For ScCu2PS2 (I4/mmm), the strain along [100] under uniaxial stress required for a volume per atom of 17.663 Å³ within 0.010 Å³ is located by successive PBEsol runs in VASP. Calculations are available only at the following settings: -3, -2, -1 and 0 %.

Starting at 0 %, the calculation returns 17.806 Å³. It is known that stretching a crystal usually gives it more volume. As the value so far is too high, the search moves to -2 %, which gives 17.663 Å³. With this result inside the tolerance, the search concludes after two runs.